Searching among crystals that contain platinum for a target volume per atom

The search covers 11 crystals that contain platinum, looking for a volume per atom of 14.7 Å³ within 0.3 Å³. I calculated the volume per atom for one candidate at a time, with PBE in GPAW 26.7.0.

The mean atomic mass of every candidate was known beforehand. Here it is:

```
candidate	structure	mean atomic mass (u)
Pd2Pt2SiGe3	Pm	106
Al3PtRh2	Cmmm	80
PtS	P4_2/mmc	114
HfPtGe2	Pmn2_1	130
Li2Ga4PtRh	R-3m	74
PtWGe	P-62m	151
NiPt3Si2Ge2	Pm	106
PtPb	NiAs type	201
Co2NiCu4Pt	P4mm	78
Fe9NiPt2	P4/mmm	79
AlGaPt	half-Heusler	97
```

The choice is guided by earlier results for crystals that contain platinum: in those, a higher mean atomic mass mostly came with a larger volume per atom.

1. The search begins with PtS. Its volume per atom is 19.1 Å³.
2. This is more than the target, which points toward a lower mean atomic mass. Li2Ga4PtRh, with 74 u, gives 14.5 Å³.

This is close enough to the target of 14.7 Å³, so the search ends here, after two runs.